Reaching a set minimum direct gap in W4Se7S (P3m1) by adjusting the strain along [1-100] under uniaxial stress

This section searches for the strain along [1-100] under uniaxial stress at which W4Se7S (P3m1) has a minimum direct gap of 1.00 eV, within 0.01 eV. The runs use PBE+D3(BJ) in VASP. The data set covers 0, +1.2, +2.4 and +3.6 % and no intermediate settings.

The first run, at 0 %, gives 1.11 eV. A first run at the edge of the range gave a value that was too high. Because settings remain on one side only, +1.2 % is tried next. It gives 1.05 eV. A linear estimate from the previous two runs gives about +2.2 %. Next comes +2.4 %, the nearest available setting, with 1.00 eV. Since this lies within the tolerance of the target, no further runs are needed.